Which of 11 sheets that contain sulfur has an ionisation energy of 6.20 eV, to within 0.08 eV? The ionisation energy is calculated for one candidate at a time, with HSE06@PBE in GPAW. The crystal structures had been relaxed with rev-vdW-DF2 before these calculations were carried out. The table below lists the band gap of every candidate, taken from earlier calculations.

| candidate | form | band gap (eV) |
|---|---|---|
| PtSnSe2S2 | single layer | 1.445 |
| MoS2 | single layer | 2.411 |
| Ge2Sb2S5 | 2 layers | 0.768 |
| Ge6Sn2Se5S3 | single layer | 1.522 |
| Ge4Se3S | single layer | 1.670 |
| CdSnP2S6 | 3 layers | 2.250 |
| PtS2 | 2 layers | 1.562 |
| SnSO4 | single layer | 5.611 |
| WS2 | 3 layers | 1.740 |
| PtSnSe3S | 2 layers | 1.149 |
| GaSBr | single layer | 2.272 |

For sheets that contain sulfur, previous calculations suggest that the band gap and the ionisation energy tend to rise together. We choose the next candidate on that basis.

For Ge6Sn2Se5S3, the first candidate, the calculated ionisation energy is 4.92 eV. To bring the value up, we pick a crystal with a larger band gap: MoS2, at 2.411 eV. This gives 6.12 eV. That is within the tolerance, so the search ends here after two runs.